# Searching crystals that contain iridium for a target density

This record asks which of 10 crystals that contain iridium has a density of 6.1 g/cm³, to within 0.4 g/cm³. The density is calculated for one candidate at a time with PBE in VASP.

Each candidate's mean atomic mass, known in advance, is as follows.

| candidate | mean atomic mass (u) |
|---|---|
| LiIrP4 (F-43m) | 53.84 |
| Rh2Ir (P-3m1) | 132.68 |
| TbIr2P (P4/mmm) | 143.59 |
| Pt2Ir (P6/mmm) | 194.13 |
| Ir3C2 (P6/mmm) | 120.14 |
| IrRu2 (fluorite) | 131.45 |
| Y3Ir (Cu3Au type) | 114.73 |
| RbIr (Fd-3m) | 138.84 |
| Rb2Ir (antifluorite) | 121.05 |
| KIr3 (Cu3Au type) | 153.94 |

For crystals that contain iridium, earlier results link a higher mean atomic mass to a higher density in most cases, so candidates were chosen with this in mind.

The search begins with KIr3, whose density comes out at 15.1 g/cm³.

Too high. Moving to a lower mean atomic mass, the search takes Y3Ir, at 114.73 u, which returns 7.9 g/cm³.

With the result too high, the next choice is LiIrP4, which has a lower mean atomic mass (53.84 u). The calculation gives 6.1 g/cm³.

The search ends with this crystal, whose result is within the tolerance.